This study addressed the biaxial strain in the (001) plane required for a mean nearest-neighbour distance of 1.812 Å in SiC (I-4m2), within 0.002 Å. The mean nearest-neighbour distance was calculated with Tersoff using LAMMPS 22 Jul 2025. Only the settings -2, -1, 0, +1 and +2 % were available for the calculations.

The search began at 0 %, which gave 1.821 Å. The result was too high, so the next setting was taken on the side indicated by the relation that stretching a crystal usually moves its atoms apart. -2 % was then calculated, giving 1.806 Å. A straight line through the last two runs reached the target at about -1.2 %. The nearest available setting, -1 %, gave 1.813 Å. The target of 1.812 Å was thus met within the tolerance, and no further runs were made.

The runs described above were made in the order shown below.

| strain (%) | mean nearest-neighbour distance (Å) |
|---|---|
| 0 | 1.821 |
| -2 | 1.806 |
| -1 | 1.813 |